A search among crystals that contain nitrogen for a prescribed density

Among 13 crystals that contain nitrogen, we seek one with a density of 1.6 g/cm³ to within 0.2 g/cm³, calculating the density with r2SCAN+D4 in the unnamed plane-wave code for one candidate at a time.

The mean atomic mass, already known for every candidate, is listed below.

| candidate | mean atomic mass (u) |
|---|---|
| GaN (WC type) | 41.9 |
| LiH2N (I-4) | 5.7 |
| H4C9N2O (C2/m) | 9.8 |
| Ca2AuN (Cmcm) | 72.8 |
| In6As5N (P31m) | 89.8 |
| MgBe2N2 (P-3m1) | 14.1 |
| Sr2NF (Fd-3m) | 52.1 |
| AlN (zinc blende) | 20.5 |
| Al2BN3 (Cmc2_1) | 17.8 |
| Ga4CN2O (I-42m) | 41.9 |
| CuBC4N4 (P-43m) | 17.8 |
| Ga6AsPN4 (P3m1) | 48.4 |
| Si3N4 (P31c) | 20.0 |

In the case of crystals that contain nitrogen, earlier work shows that a higher mean atomic mass is largely associated with a higher density, and the search is steered accordingly.

For the first candidate, Ca2AuN, the calculated density is 6.2 g/cm³. With the value too high, a lower mean atomic mass is sought, and H4C9N2O (9.8 u) is selected. It returns 1.7 g/cm³. This crystal thus satisfies the target, and the search ends after two runs in total.